Screening of crystals of space group Pmmn by volume per atom

Task: among 15 crystals of space group Pmmn, find one with a volume per atom of 15.40 Å³ ± 0.40 Å³. Candidates are calculated one by one with PBE in the unnamed code.

Candidates and their mean atomic masses, known in advance:

| candidate | mean atomic mass (u) |
|---|---|
| NaBe3 | 12.51 |
| BAs | 42.87 |
| CdS | 72.23 |
| ZrPb2O5 | 73.20 |
| ZrB2 | 37.61 |
| Hf | 178.49 |
| Si3B | 23.77 |
| Ti2NiSi3 | 39.78 |
| NaC2 | 15.67 |
| ZnPbF | 97.19 |
| ZnBe3Se | 34.28 |
| GaAs | 72.32 |
| SnO | 67.35 |
| Si3Br | 41.04 |
| PbO | 111.60 |

Previous results show that, for crystals of space group Pmmn, the mean atomic masses and volumes per atom mostly rise together: a higher mean atomic mass goes with a larger volume per atom. The choice was made accordingly.

Starting with GaAs, a volume per atom of 26.16 Å³ is obtained. This is too high, so a crystal with a lower mean atomic mass is taken next: NaBe3, with 12.51 u. It gives 15.46 Å³. This result meets the target of 15.40 Å³, so the crystal sought has been found, after two runs.